At which strain along [11-20] under uniaxial stress does the transverse strain of Mo2TeSeS2 (P3m1) come to -0.18 %, within 0.02 %? This was determined from rev-vdW-DF2 calculations performed in VASP. Runs are available at -1, -0.5, +0.5 and +1 % and at no other settings.

At -0.5 %, the initial run gave a value of 0.10 %. The current result was too high, and given that a crystal that is stretched in one direction usually shrinks across it, the appropriate next setting was +1 %. This run returned -0.18 %. With this value inside the tolerance, the search was concluded.